# Crystals that contain zirconium: which one has the wanted formation energy

Among 10 crystals that contain zirconium, one with a formation energy of -2.352 eV/atom is sought, within 0.090 eV/atom. The candidates are calculated one by one with PBE in VASP 6.6.1.

Previously calculated values of the mean nearest-neighbour distance are shown below. Each row is one candidate.

```
candidate   structure  mean nearest-neighbour distance (Å)
ZrCu6W           Pmm2                                 2.58
BaNaZrBiO6     P4/nmm                                 2.25
ZrSiGe2O8          P3                                 1.72
ZrHfH2           Pmm2                                 2.02
ZrHf4C5        I4/mmm                                 2.32
ZrV3            Fm-3m                                 2.73
ZrHf3AsC3        Pmmm                                 2.36
ZrHf3N2            Cc                                 2.24
ZrNiMoSi2       I-4m2                                 2.49
Ca2ZrHfS6          R3                                 2.60
```

For crystals that contain zirconium, earlier data link mean nearest-neighbour distance and formation energy. A larger mean nearest-neighbour distance mostly comes with a higher formation energy. The search follows this link.

1. For Ca2ZrHfS6, the first candidate, the formation energy is -1.718 eV/atom.
2. This lies above the target. Next is ZrHf3AsC3, whose mean nearest-neighbour distance is smaller, at 2.36 Å. Its result is -0.787 eV/atom.
3. This goes against the rule of thumb. ZrHf3AsC3 moved the result away from the target. Factors other than the mean nearest-neighbour distance play a part. Result above target. Next candidate ZrSiGe2O8, whose mean nearest-neighbour distance of 1.72 Å is smaller. It gives -2.297 eV/atom.

The result is within the tolerance of the target. This crystal is the answer, found after three runs.